# Target density of states near the Fermi level in films that contain magnesium

Candidates: 10 films that contain magnesium. Target density of states near the Fermi level 1.03 states/eV per atom ± 0.02 states/eV per atom. One calculation per candidate, PBE, VASP. Candidates with their mean nearest-neighbour distance, as calculated before:

```
candidate        crystal structure                     film  mean nearest-neighbour distance (Å)
BaMg2N2(110)                  P2/m                    8.0 Å                                 2.17
Mg4ZnPd(100)                  C2/m                   20.2 Å                                 2.77
Li3Mg2(100)                   C2/m                   21.6 Å                                 2.92
Mg2CuAgAs2(001)              P-4m2                   19.9 Å                                 2.72
MgNi2Sn(110)               Heusler                    6.6 Å                                 2.59
Mg7In2Au3(0001)                  –  13 Å, In at the surface                                 2.80
Ca6MgAu(100)                  C2/m                   11.8 Å                                 3.00
MgZnPd2(101)                     –   9 Å, Mg at the surface                                 2.63
Mg2Ag5(001)                   C2/m                    6.6 Å                                 2.84
Mg2Sc3Ag5(110)                   –  12 Å, Mg at the surface                                 2.90
```

Guide for the search: in earlier results for films that contain magnesium, density of states near the Fermi level mostly rises with mean nearest-neighbour distance, a larger mean nearest-neighbour distance going with a higher density of states near the Fermi level. The first candidate, Mg2Sc3Ag5(110), gives 0.77 states/eV per atom. To bring the result up, Ca6MgAu(100) is calculated next, with a larger mean nearest-neighbour distance of 3.00 Å. It gives 1.03 states/eV per atom. This is the crystal sought. Search closed.